The task: among 8 crystals of space group I4/mmm that contain gallium, find one with a density of states near the Fermi level of 0.38 states/eV per atom, give or take 0.01 states/eV per atom. Each candidate is calculated separately with PBE, using FLEUR. For every candidate the mean atomic mass is already known. Here it is:

| candidate | mean atomic mass (u) |
|---|---|
| AlGa2 | 55.48 |
| HfGa8 | 81.81 |
| TiGa8 | 67.29 |
| Ga | 69.72 |
| LuGa2Ni2C | 73.97 |
| ZrGa8 | 72.11 |
| Ga2SeO2 | 50.08 |
| TiGa3 | 64.26 |

To choose the next candidate, we use a trend from earlier results for crystals of space group I4/mmm that contain gallium: where the mean atomic mass is higher, the density of states near the Fermi level is mostly higher too. We start with LuGa2Ni2C, which gives 0.46 states/eV per atom. Too high a result points to a lower mean atomic mass, and TiGa8, at 67.29 u, is calculated next, yielding 0.67 states/eV per atom. Contrary to what we expected, TiGa8 is further from the target. Clearly, more than the mean atomic mass matters. Since the result exceeds the target, the next candidate has a lower mean atomic mass. This is Ga2SeO2 (50.08 u), which gives 0.20 states/eV per atom. Using a linear estimate through the last two points, we aim for a mean atomic mass of about 56.67 u. That leads us to AlGa2, with 55.48 u, and the result is 0.38 states/eV per atom. This crystal meets the target, and we have found it after four runs.